At which pressure does the minimum direct gap of Mg2AsBr (R3m) reach 1.112 eV, within 0.010 eV? This section answers the question with HSE06@PBE calculations in GPAW 26.7.0. Note the two steps: the structures were relaxed with PBE, and the properties were calculated afterwards with a different method. The set of allowed settings is limited to 0, 2, 4, 6 and 8 GPa.

The first run, at 4 GPa, gives 0.958 eV. We are below the target, but one run cannot tell us the direction. A second run at 2 GPa gives 0.876 eV. From the last two runs, a linear estimate gives about 7.8 GPa. The run at 8 GPa, the nearest setting available, yields 1.109 eV. With this result close enough to 1.112 eV, the search ends after three runs.